Screening crystals of the Cu3Au type that contain aluminium by elastic constant C11

We want to find, among 13 crystals of the Cu3Au type that contain aluminium, a crystal whose elastic constant C11 is 177.06 GPa, allowing 8.00 GPa. The elastic constant C11 is calculated for one candidate after another with PET-OMat-S in UPET.

From earlier calculations we already know the volume per atom of every candidate. They are collected here.

| candidate | volume per atom (Å³) |
|---|---|
| La3Al | 30.837 |
| ZrAl3 | 17.343 |
| YAl3 | 19.385 |
| AlMo3 | 15.473 |
| Al3Rh | 14.513 |
| ScAl3 | 17.294 |
| LuAl3 | 18.605 |
| LiAl3 | 16.254 |
| Mg3Al | 21.020 |
| Al3Co | 13.582 |
| AlNi3 | 11.229 |
| AlPt3 | 15.036 |
| TiAl3 | 15.750 |

Earlier results for crystals of the Cu3Au type that contain aluminium show that those with a larger volume per atom mostly have a lower elastic constant C11, and this guides the choice. The first candidate is Al3Rh, and its elastic constant C11 comes out as 207.69 GPa. Since the value is too high, we pick a candidate with a larger volume per atom. That is LiAl3, at 16.254 Å³, which yields 99.45 GPa. From a linear estimate based on the last two results, the target lies at a volume per atom of about 15.006 Å³. The nearest remaining candidate, AlPt3 with 15.036 Å³, gives 286.19 GPa. If we draw a straight line through the last two results, the target falls at a volume per atom of roughly 15.748 Å³. The closest candidate left is TiAl3, at 15.750 Å³, which yields 172.28 GPa. This crystal satisfies the requirement, and we can stop after four runs.